Goal: a density of 7.164 g/cm³ for RuO2 (rutile), within 0.030 g/cm³, by choice of biaxial strain in the (001) plane. The runs are done with PBEsol in VASP. The calculations can be set up for the following settings and no others: -3, -1.5, 0, +1.5 and +3 %.

At -3 %, the first calculation yields 7.446 g/cm³. So far the result is too high. We know that stretching a crystal usually lowers its density. This points to 0 % as the next setting, which gives 7.160 g/cm³. This meets the target of 7.164 g/cm³ within the tolerance, and the search stops.